The question is which of 10 films with (010) faces that contain selenium has an ionisation energy of 4.777 eV, within 0.040 eV. The ionisation energy is calculated with PBEsol in GPAW, one candidate at a time. Before these calculations, the structures had been relaxed with a different method, PBE.

The band gap of every candidate is available from previous calculations, listed below.

<table>
<tr><th>candidate</th><th>crystal structure</th><th>film</th><th>band gap (eV)</th></tr>
<tr><td>BeCd2Se2S(010)</td><td>Imm2</td><td>12.3 Å</td><td>1.349</td></tr>
<tr><td>Zn3Be3Se2S4(010)</td><td>Cm</td><td>11.2 Å</td><td>2.879</td></tr>
<tr><td>Cd4Te3Se(010)</td><td>Cm</td><td>9.2 Å</td><td>1.500</td></tr>
<tr><td>Zn2SeS(010)</td><td>Pmc2_1</td><td>13.7 Å</td><td>1.607</td></tr>
<tr><td>Zn2Cd2Hg2Te3Se3(010)</td><td>–</td><td>9 Å, Se at the surface</td><td>0.849</td></tr>
<tr><td>Cd3TeSeS(010)</td><td>Imm2</td><td>6.6 Å</td><td>1.181</td></tr>
<tr><td>ZnHg2Se2S(010)</td><td>Cm</td><td>4.2 Å</td><td>1.628</td></tr>
<tr><td>CuSbSe2(010)</td><td>Pnma</td><td>10.1 Å</td><td>0.497</td></tr>
<tr><td>AlAgSeS(010)</td><td>Cc</td><td>12.5 Å</td><td>1.621</td></tr>
<tr><td>Bi2Sb2Te3Se3(010)</td><td>Cm</td><td>4.2 Å</td><td>1.538</td></tr>
</table>

Earlier results for films with (010) faces that contain selenium show that those with a larger band gap mostly have a higher ionisation energy. That is a useful guide when choosing the next candidate.

Starting with BeCd2Se2S(010), the result is 5.521 eV. Too high. A smaller band gap should help, so CuSbSe2(010) is next, with a band gap of 0.497 eV, and it gives 4.777 eV. So this crystal is the one, found after two runs.